Using r2SCAN in GPAW, we searched for the share of Zn replaced by Mg at which the band gap of Zn2SiGeN4 (P2_1) came to 3.355 eV, within 0.040 eV. For this question, the available settings were 0, 25, 50, 75 and 100 %, and each run used one of these values.

I started at 50 %, which gave 3.521 eV. The value was above the target. Since one run could not show the direction, a second run was made at 100 %, which gave 4.112 eV. A linear estimate based on the last two runs gave about 36 %. The run at the nearest available setting, 25 %, gave 3.381 eV. This was within the tolerance of the target, so the search ended.

For reference, the runs from this section were collected in the following table in the order they were made.

```
share replaced (%)  band gap (eV)
50                          3.521
100                         4.112
25                          3.381
```